To find a volume per atom of 12.472 Å³ within 0.600 Å³ among 11 crystals that contain yttrium, we calculated the candidates one at a time with TPSS in VASP 6.6.1. We already have the mean atomic mass for all candidates, as shown here:

| candidate | structure | mean atomic mass (u) |
|---|---|---|
| YScN2 | R-3m | 40 |
| Y4AsPSe3 | P-6m2 | 78 |
| YCu | CsCl type | 76 |
| YP | rock salt | 60 |
| YInN2 | R-3m | 58 |
| Y2ScInN4 | Pmmm | 49 |
| YGaN2 | P-4m2 | 47 |
| YGa6 | Pm-3m | 72 |
| YAlN2 | R-3m | 36 |
| YGaN2 | R-3m | 47 |
| YMg | CsCl type | 57 |

For crystals that contain yttrium, earlier results point to a rule: a higher mean atomic mass usually means a larger volume per atom. That guides the choice of candidates.

First up is YP. Its volume per atom comes out at 22.803 Å³. That is too high, so next comes a crystal with a lower mean atomic mass: YScN2, at 40 u. It gives 13.063 Å³. That matches the target of 12.472 Å³, so the search ends here.